### Search over pressure for a chosen mean nearest-neighbour distance of BaAl2SnO6 (R32)

I want to know at which pressure the mean nearest-neighbour distance of BaAl2SnO6 (R32) reaches 2.007 Å, within 0.001 Å. I answer this with PBE calculations in VASP 6.6.1. The available runs cover 0, 1.5, 3, 4.5 and 6 GPa and nothing in between.

The run at 6 GPa comes out at 2.002 Å. With the value too low, I used what is known from physics: pressure usually brings the atoms closer together. That pointed me to 4.5 GPa, and the run gave 2.007 Å. This lies close enough to the target of 2.007 Å, and I stopped after two runs.